### Finding a crystal with a set density among crystals of space group R-3m

The task is to find which of 12 crystals of space group R-3m has a density of 22.129 g/cm³, within 0.300 g/cm³. The density is calculated for one candidate at a time, with PET-OMAD-S in UPET. For every candidate, the mean atomic mass is already known. It is given in the table below.

```json
[
  {"candidate": "Si3C", "mean atomic mass (u)": 24},
  {"candidate": "LaAlH6", "mean atomic mass (u)": 21},
  {"candidate": "Tl2Ni3S2", "mean atomic mass (u)": 93},
  {"candidate": "PtIr", "mean atomic mass (u)": 194},
  {"candidate": "KNaCl2", "mean atomic mass (u)": 33},
  {"candidate": "Ag", "mean atomic mass (u)": 108},
  {"candidate": "HfSnO4", "mean atomic mass (u)": 60},
  {"candidate": "Ag2Sn", "mean atomic mass (u)": 111},
  {"candidate": "Y2HfB6", "mean atomic mass (u)": 47},
  {"candidate": "Pb4Te3Se", "mean atomic mass (u)": 161},
  {"candidate": "TiWC2", "mean atomic mass (u)": 64},
  {"candidate": "ZrTi6N7", "mean atomic mass (u)": 34}
]
```

Among crystals of space group R-3m, a higher mean atomic mass mostly goes with a higher density. The search uses this to pick candidates.

The first run is for Y2HfB6. It gives 7.027 g/cm³. The result is too low. So the search turns to a higher mean atomic mass. The choice is PtIr, at 194 u. Its result is 22.138 g/cm³. The target of 22.129 g/cm³ is reached within the tolerance. This crystal is the answer, found after two runs.